We sought, among 14 films with (100) faces that contain gold, a crystal with a surface energy of 1.62 J/m² to within 0.03 J/m². Candidates were calculated one after another with EAM using LAMMPS 22 Jul 2025. For each candidate, the mean nearest-neighbour distance is already available from earlier calculations and is given in the table below.

```
candidate      crystal structure    film  mean nearest-neighbour distance (Å)
Cu5Au2(100)                 C2/m   4.4 Å                               2.4756
Au3Pd(100)                  C2/m   9.4 Å                               2.7737
CuAu(100)                   Pmmn   8.4 Å                               2.5649
AuPd(100)                 P4/nmm   5.7 Å                               2.6965
Au3Pd2(100)                 C2/m   4.0 Å                               2.6962
AgAu2Pt3(100)                 C2   7.0 Å                               2.7005
Zr4CoAu(100)                I422  10.0 Å                               2.7607
TiAu4(100)                  I4/m   6.5 Å                               2.7472
AgAu3Pd2(100)               C2/m   6.9 Å                               2.7594
CuAu2Pt3(100)               C2/m  17.3 Å                               2.6656
Ni2Au(100)                  C2/m  13.1 Å                               2.5390
TiAu3(100)                I4/mmm   6.4 Å                               2.8190
Ag8Au(100)                I4/mmm   4.3 Å                               2.7789
AgAu5(100)                  C2/m  14.3 Å                               2.8191
```

Among films with (100) faces that contain gold, a larger mean nearest-neighbour distance has mostly been found together with a lower surface energy in earlier results, and the selection of candidates was guided accordingly.

The first candidate, Au3Pd(100), gives a surface energy of 1.05 J/m². With the value below the target, the search moved to CuAu(100), a crystal with a smaller mean nearest-neighbour distance (2.5649 Å), which gives 1.64 J/m². As this value matches the target within the tolerance, the search ends with this crystal, after two runs in total.